### Adjusting pressure to reach a target mean nearest-neighbour distance in ZrRu (CsCl type)

For ZrRu (CsCl type), the pressure is varied until the mean nearest-neighbour distance comes to 2.77 Å within 0.01 Å, with each run calculated by PBE in GPAW. We can run the calculations at 0, 3, 6 and 12 GPa, and at no other settings.

A first run at 6 GPa comes out at 2.80 Å.

The value so far is too high. Because pressure usually brings the atoms closer together, the next run uses 12 GPa, which gives 2.77 Å. That is close enough to 2.77 Å, and the search stops after two runs.